The task is to find the biaxial strain in the (001) plane at which MgZnCu (Imma) has an in-plane stress of 2.595 GPa, to within 0.300 GPa. The in-plane stress is calculated with PBEsol in VASP. Only the settings -1.6, -0.8, +0.8 and +1.6 % are available for the runs, so the answer has to be one of these.

At -0.8 %, the first calculation gives -1.411 GPa.
The value so far is too low. Since more stretching needs more tensile stress, the next setting to try is +0.8 %, which gives 1.296 GPa.
A linear estimate based on the last two runs gives about +1.57 %. Running at the nearest setting, +1.6 %, yields 2.542 GPa.
Since this value lies within the tolerance, no further run is needed.